We search 8 crystals of space group P-6m2 for an elastic constant C12 of 120.99 GPa, within 2.00 GPa, using MACE-MPA-0+D3(BJ) calculations in MACE, one candidate after another. Before starting, look at the mean nearest-neighbour distance of the candidates, which earlier calculations provide:

```
candidate,mean nearest-neighbour distance (Å)
BaSrPt2O6,2.200
MoTeSe,2.630
Y4As2O3,2.448
ScAlBi2O6,2.047
Y4As2S3,2.733
GaInTeSe,2.646
Y4As2Se3,2.816
AlInAg2O4,2.071
```

For crystals of space group P-6m2, the mean nearest-neighbour distance and the elastic constant C12 mostly move in opposite directions in earlier results, with a larger mean nearest-neighbour distance going with a lower elastic constant C12. The choice below follows this. Starting with AlInAg2O4, the result is 83.65 GPa. Too low. A smaller mean nearest-neighbour distance is needed, so ScAlBi2O6 (2.047 Å) is next, giving 121.84 GPa. Here the search ends, since this is the crystal we wanted.